**Thickness of a film with (11-20) faces required for a given band gap in Al2PN (P3m1)**

The thickness of a film with (11-20) faces at which Al2PN (P3m1) attains a band gap of 1.849 eV, within 0.050 eV, is sought through calculations with r2SCAN+D4 in the unnamed code. Structural relaxation preceded the calculations and was done with PBE. The computed data cover only the settings 5.2, 8.7, 12.2 and 15.7 Å.

The first run, at 12.2 Å, gives 1.167 eV. The value is too low, and one run does not show which way to go, so 8.7 Å is tried next: 1.519 eV.

A further step, to 5.2 Å, yields 1.838 eV. As this lies within the tolerance, no further runs are needed. The search took three runs.

The runs described above are listed below in the order performed.

| thickness (Å) | band gap (eV) |
|---|---|
| 12.2 | 1.167 |
| 8.7 | 1.519 |
| 5.2 | 1.838 |